Search over biaxial strain in the (0001) plane for a target volume per atom of WSe2 (P6_3/mmc)

At which biaxial strain in the (0001) plane does the volume per atom of WSe2 (P6_3/mmc) reach 19.70 Å³, within 0.10 Å³? This is determined by calculations with MACE-MPA-0+D3(BJ) in MACE. Runs are possible only at the following settings: -3, -1.5, 0, +1.5 and +3 %.

The first run is made at 0 %. Result: 20.60 Å³. Result so far: too high. It is known that stretching a crystal usually gives it more volume. Accordingly, -3 % was run next and gave 19.66 Å³. The value is within the tolerance, and the search was stopped here, after two runs. Interpolation between the runs puts the exact value of 19.70 Å³ at about -2.87 %.